For Si3C2 (Imm2), we search for the pressure that gives a lattice parameter a of 2.770 Å within 0.006 Å, using PBE in SIESTA 5.4.2. A run is possible at 0, 5, 10, 15 and 20 GPa, and at no setting in between or beyond.

We start at 0 GPa and obtain 2.871 Å. The value so far is too high. Since pressure usually shortens the lattice parameters, the search moves to 5 GPa, which gives 2.832 Å. A straight line through the two latest runs hits the target at roughly 12.9 GPa. At 15 GPa, the nearest available setting, the result is 2.768 Å. That matches the target of 2.770 Å within the tolerance, and the search ends after three runs.